Target: an ionisation energy of 4.69 eV for SiGe (zinc blende), within 0.02 eV. The setting varied is thickness of a hydrogen-capped film with (110) faces, and each run uses WC in SIESTA 5.4.2. Before the calculations, the structures were relaxed using PBEsol. The choice of setting is confined to 3.9, 5.9, 7.9 and 9.8 Å.

First run: 4.48 eV at 9.8 Å. Too low at the first, end-of-range setting. That leaves settings on one side only. The next, 7.9 Å, gives 4.55 eV.

Not yet far enough, so the search continues to 5.9 Å, which gives 4.68 eV. That meets the target of 4.69 eV within the tolerance, and the search stops after three runs.